Calculations in Quantum ESPRESSO with PBE are used here. They should find the biaxial strain in the (110) plane at which HfTiO4 (P-42_1m) reaches a mean nearest-neighbour distance of 1.9683 Å, within 0.0010 Å. The choice of settings is fixed. Calculations can be done at -2.4, -1.6, -0.8 and 0 %, and at no other values.

We start at 0 %. The result is 1.9855 Å. We know that stretching a crystal usually moves its atoms apart. The current value is too high. This points to -1.6 % as the next setting. The result is 1.9682 Å. This is within the tolerance. The search ends. An interpolation between runs suggests exactly 1.9683 Å at roughly -1.591 %.